## Worked example: searching crystals that contain nitrogen for a given density

Problem: which of 15 crystals that contain nitrogen has a density of 11.39 g/cm³, within 0.40 g/cm³? The density is calculated for one candidate at a time with SevenNet-0 in SevenNet. The candidates, with their known mean atomic mass, are:

| candidate | structure | mean atomic mass (u) |
|---|---|---|
| TaAlN2 | P-6 | 59 |
| Cd3BN3 | P4/mmm | 56 |
| Zr3HfN4 | Cmmm | 64 |
| HfRuN2 | P-6m2 | 77 |
| Sc2AlGaN4 | P3m1 | 30 |
| TiMo3N2 | Imm2 | 61 |
| Zn4SiGeSn2N8 | P1 | 44 |
| ZrHf3N4 | Cmmm | 85 |
| WN | wurtzite | 99 |
| TiHgSbN | P3m1 | 96 |
| GaInAsN | Pmm2 | 68 |
| HfVW2N2 | P4mm | 104 |
| SiGeN2O | P1 | 29 |
| TaMoCN | Pmm2 | 76 |
| Ta3Nb2CrN6 | P3 | 72 |

To guide the choice, we use a trend from earlier results for crystals that contain nitrogen: those with a higher mean atomic mass mostly have a higher density.

For SiGeN2O, the first candidate, the result is 3.61 g/cm³.

As the value falls short of the target, the next candidate should have a higher mean atomic mass. This is ZrHf3N4, at 85 u, which gives 11.96 g/cm³.

A straight line through the last two results puts the target at a mean atomic mass of about 81 u. Of the remaining candidates, HfRuN2 (77 u) comes nearest and gives 11.54 g/cm³.

Since this crystal meets the target, the search is complete after three runs.